Calculations with PBE (SIESTA) were used to establish which biaxial strain in the (001) plane brings the density of states near the Fermi level of Li2CuS2 (P-4m2) to 0.514 states/eV per atom, with a tolerance of 0.010 states/eV per atom. Runs are restricted to -3, -1.5, 0, +1.5 and +3 %.

A value of 0.594 states/eV per atom is obtained in the first run, at 0 %. To see which way to move from a value that is too high, the setting is changed to -3 %, where the result is 0.451 states/eV per atom. A linear estimate from the last two points puts the target near -1.7 %, so the next run is at -1.5 %, the closest available setting. It yields 0.515 states/eV per atom. The result meets the target of 0.514 states/eV per atom within the tolerance, which ends the search.